For Zn2TeSe (P3m1), the question is which share of Se replaced by S brings the band gap to 2.157 eV, within 0.010 eV. This is answered by calculations with PBE0 in VASP 6.6.1. All structures used here were relaxed beforehand with PBEsol. Runs are limited to 0, 33.3, 66.7 and 100 %, and no intermediate settings are available.

We begin at 100 %, which gives 1.974 eV. At the extreme setting used first, the value was too low. Settings on one side are therefore the only ones left, and 66.7 % was tried next. It gave 2.067 eV. A straight line through the last two runs reaches the target at about 34 %. The nearest available setting is 33.3 %, which gives 2.156 eV. This lies within the tolerance, and the search is complete after three runs in total.